We want to find the biaxial strain in the (001) plane at which the band gap of AlGaIn2O6 (Cm) reaches 1.10 eV, within 0.01 eV. To answer this, we run calculations with LDA in CP2K. The crystal structures come from an earlier relaxation with PBE. The calculations are possible at 0, +1, +2 and +3 % and at no other setting.

The search starts at +3 %, where the result is 0.98 eV. I start at one end of the range, and the result falls short. This leaves settings on one side only. With +2 %, the value becomes 1.09 eV. This meets the target of 1.10 eV within the tolerance, and the search finishes after two runs.